At which pressure does the volume per atom of NaN3 (R-3m) reach 13.2 Å³, within 0.2 Å³? Calculations with PBEsol in VASP 6.6.1 answer this. Runs are possible only at 0, 3, 6 and 9 GPa.

Starting at 9 GPa, the result is 11.6 Å³. The current value is too low. Since pressure lowers the volume per atom, the next run uses 6 GPa, which gives 12.3 Å³. From a straight line through the last two results, the target lies near 2.1 GPa. At 3 GPa, the closest available setting, the result is 13.2 Å³. That is close enough to 13.2 Å³, and no further runs are made.